The question addressed here is at which pressure the density of W3Mo5N8 (P-6m2) comes to 11.98 g/cm³, allowing a deviation of 0.02 g/cm³. Calculations with PET-MAD-S 1.6, run in UPET 0.3.1, are used to answer it. Runs can be carried out at 0, 2, 4 and 8 GPa and at no other settings.

At 0 GPa, the starting point, the calculation yields 11.81 g/cm³. The result up to here was too low. Given that pressure raises the density, the appropriate next setting was 2 GPa, and it gave 11.90 g/cm³. From a straight line through the previous two points, the target should lie at about 3.8 GPa. The run at 4 GPa, the closest setting available, returns 11.98 g/cm³. The result falls within the tolerance around the target 11.98 g/cm³, which ended the search after three runs.